At what biaxial strain in the (0001) plane does the minimum direct gap of BaSr2Ti3O9 (P-3m1) reach 1.82 eV, to within 0.01 eV? In this example we answer that question with PBEsol calculations in VASP. Runs are possible at 0, +0.75, +1.5 and +2.25 %, and at no other settings in between or beyond these.

Starting at 0 %, we obtain 2.04 eV. Our first run sat at one end of the range of settings, and the value it gave was too high. The only way forward is towards the other end, so we try +1.5 % next and obtain 1.91 eV. A linear estimate from the last two runs points to about +2.54 %. The nearest setting we can use is +2.25 %, and it gives 1.83 eV. That falls within the tolerance, and the search is complete.

The table below lists every run described above, in the order in which they were carried out.

| strain (%) | minimum direct gap (eV) |
|---|---|
| 0 | 2.04 |
| 1.5 | 1.91 |
| 2.25 | 1.83 |